**A search among crystals of three elements for a prescribed transverse speed of sound**

The question addressed is which of 10 crystals of three elements reaches a transverse speed of sound of 2.76 km/s, within 0.09 km/s. The transverse speed of sound is obtained candidate by candidate from PET-OMat-S calculations in UPET 0.3.1. The candidates are listed below together with their mean atomic mass, which is known beforehand.

```json
[
  {"candidate": "NaCuSe", "structure": "P4/nmm", "mean atomic mass (u)": 55.17},
  {"candidate": "K3NaH4", "structure": "Pmmm", "mean atomic mass (u)": 18.04},
  {"candidate": "TiNbSi2", "structure": "Pmmm", "mean atomic mass (u)": 49.24},
  {"candidate": "Hf2VC3", "structure": "P2_1/m", "mean atomic mass (u)": 73.99},
  {"candidate": "VCoSi", "structure": "P-62m", "mean atomic mass (u)": 45.99},
  {"candidate": "Al2CuRh", "structure": "Heusler", "mean atomic mass (u)": 55.10},
  {"candidate": "Hf3Ta2Si", "structure": "P6_3/mmc", "mean atomic mass (u)": 154.24},
  {"candidate": "Ga2Cu3Ag", "structure": "P3m1", "mean atomic mass (u)": 72.99},
  {"candidate": "GaAuTe2", "structure": "R3m", "mean atomic mass (u)": 130.47},
  {"candidate": "In3P2N", "structure": "P3m1", "mean atomic mass (u)": 70.07}
]
```

In earlier results for crystals of three elements, the crystals with a higher mean atomic mass mostly have a lower transverse speed of sound. The search makes use of this.

In3P2N is calculated first. Its transverse speed of sound is 2.50 km/s.

This is too low, so a crystal with a lower mean atomic mass is taken next. The choice is NaCuSe, with a mean atomic mass of 55.17 u, and it gives 2.04 km/s.

The result for NaCuSe moved away from the target, contrary to the rule of thumb. The mean atomic mass is evidently not the only factor, and the search continues. Since the result is too low, the search moves to a lower mean atomic mass. The candidate K3NaH4, whose mean atomic mass is 18.04 u, gives 2.83 km/s.

This crystal therefore meets the target of 2.76 km/s, and the search concludes after three runs.